This brief records a search among 13 crystals that contain manganese for a formation energy of −0.305 eV/atom (tolerance 0.070 eV/atom). Each candidate is calculated in turn with the unnamed plane-wave code at the PBEsol level.

Previous calculations give the following mean nearest-neighbour distances for the candidates.

| candidate | mean nearest-neighbour distance (Å) |
|---|---|
| Mn2Ni5Pt (P4/mmm) | 2.4937 |
| ScMnCo (Imma) | 2.4768 |
| MnCoB2 (I-4m2) | 1.9448 |
| ScTaMnCo (P4mm) | 2.6053 |
| MnFe2Co3Ni6 (Pmm2) | 2.4467 |
| NbMnGaCo (F-43m) | 2.5431 |
| BaMn2In2 (I4/mmm) | 2.9036 |
| LaYMn2O6 (P-3m1) | 1.9895 |
| MnFe2CoNi12 (R-3m) | 2.4532 |
| MnIn2O4 (spinel) | 2.0976 |
| Mn3In2Re3C2 (Pmmm) | 2.1583 |
| MnZn4Sn (R3m) | 2.6614 |
| Mn2Co2N (Cmmm) | 1.8786 |

For crystals that contain manganese, previous results indicate that the formation energy is mostly higher where the mean nearest-neighbour distance is larger. The choice of candidates is guided accordingly.

The search starts with MnZn4Sn, and the result is 0.172 eV/atom.

The last value being too high, ScMnCo follows, with a smaller mean nearest-neighbour distance of 2.4768 Å. It returns −0.282 eV/atom.

Since the value is sufficiently close to the target of −0.305 eV/atom, this is the crystal that was being looked for. The search required two runs.